This study searches for the share of As replaced by Sb that brings the band gap of ZnGaAsS (R3m) to 1.483 eV, to within 0.070 eV, using HSE06 calculations in VASP 6.6.1. All crystals were first relaxed with r2SCAN, and the calculations were then performed on the relaxed structures. Only the settings 0, 33.3, 66.7 and 100 % were available for the runs.

The search begins at 0 %, with a result of 1.939 eV. The opening run sat at one end of the available settings, and the value it produced was too high. The remaining candidates all lie on one side, so 66.7 % comes next. Its result is 1.056 eV. From the last two runs, a linear estimate puts the target at about 34 %. The closest setting available is 33.3 %, and there the result is 1.502 eV. The result lies within the tolerance, and the search is complete after three runs.